Which of 16 crystals that contain palladium reaches a formation energy of -0.4268 eV/atom, within 0.0500 eV/atom? To answer this, the formation energy is calculated with MACE-MPA-0 in MACE 0.3.16, one candidate after another. For each of the candidates, the volume per atom is known from previous calculations, as summarised in the table that follows.

| candidate | volume per atom (Å³) |
|---|---|
| CoPd (WC type) | 13.447 |
| Pd2SiGe (P2_1/m) | 15.536 |
| Co2Ni2PdPt3 (P4mm) | 13.439 |
| CrNiPdPt (P2/m) | 14.104 |
| LiGa2Pd (Heusler) | 14.763 |
| BaPdO3 (P6_3/mmc) | 15.422 |
| Pd4SiGe3 (I4mm) | 15.497 |
| Fe4Pd (R-3m) | 12.745 |
| Ni2Pd2SiGe (P-6m2) | 13.103 |
| FeCo2Pd2 (I4/mmm) | 13.210 |
| Co3Pd2 (C2/m) | 12.981 |
| TiPd3 (Cu3Au type) | 15.126 |
| PdPtSi4 (Fdd2) | 16.208 |
| K2Pd3Te4 (Fddd) | 30.567 |
| Sc4Pd3PtSb4 (P-43m) | 21.543 |
| Pd5Re3 (Pmm2) | 14.975 |

For crystals that contain palladium, earlier results indicate that a larger volume per atom mostly comes with a lower formation energy. This relation is used to direct the search.

The search begins with Fe4Pd, whose formation energy comes out as 0.0628 eV/atom.

With the value too high, the next choice is Pd2SiGe, which has a larger volume per atom of 15.536 Å³ and gives -0.5049 eV/atom.

The last two results, joined by a straight line, point to a volume per atom of about 15.152 Å³. The search therefore continues with TiPd3, whose volume per atom of 15.126 Å³ is the closest among those left, and obtains -0.6408 eV/atom.

Against the rule of thumb, TiPd3 takes the value further from the target, so the volume per atom evidently does not decide the outcome on its own. The search goes on from here. With the value too low, the next choice is Ni2Pd2SiGe, which has a smaller volume per atom of 13.103 Å³ and gives -0.4090 eV/atom.

The search therefore ends with this crystal, which matches the target of -0.4268 eV/atom after four runs.